## Finding the strain along [001] under uniaxial stress that gives Hf3MoN4 (Pmn2_1) the wanted density

At what strain along [001] under uniaxial stress does the density of Hf3MoN4 (Pmn2_1) come to 12.450 g/cm³, to within 0.010 g/cm³? I looked for it with PET-MAD-S 1.6, run in UPET. Any run would have to use one of 0, +0.8, +1.6 and +2.4 %.

Starting at 0 %, I got 12.586 g/cm³. Right now the value is too high. Since stretching a crystal usually lowers its density, I moved to +1.6 %. The value there is 12.449 g/cm³. That is within the tolerance, so the search stops here.